## Finding the number of layers at which SnSe2 (CdI2 type) reaches a target minimum direct gap

I looked for the number of layers that brings the minimum direct gap of SnSe2 (CdI2 type) to 0.99 eV, within 0.01 eV, using LDA in FLEUR and trying one setting after another. I should add that the structures used here had already been relaxed with PBE+D3(BJ). The settings open to us are 1, 2, 3 and 5 layers, and no other values can be run.

My starting point was 5 layers, and the result there was 0.71 eV. Because the run at the end of the range already gave too low a value, the remaining candidates all lay on one side of it. Of those, 3 layers was next, and it gave 0.79 eV.

The change was in the right direction, only too small, so I moved further to 2 layers. That gave 0.80 eV. The value moved toward the target without reaching it, so the next run was at 1 layer, further in the same direction, and came out at 0.99 eV. Since this lies within the tolerance, the search was complete after four runs.